Question: at which biaxial strain in the (001) plane does the band gap of NbCl3O (P4_2/mnm) reach 2.74 eV, within 0.01 eV? Answered by calculations with r2SCAN+D3(BJ) in VASP. Runs can be set up at -3.6, -2.4, -1.2 and 0 %. Intermediate settings are not possible.

First run at 0 %: 2.77 eV. The starting setting was the end of the available range, and its value was too high. The search can move in one direction only. Next: -2.4 %, giving 2.72 eV. Straight-line estimate: -1.4 %. Next run at the nearest available setting, -1.2 %. Result 2.74 eV. The target was 2.74 eV, and this result is within tolerance. Done.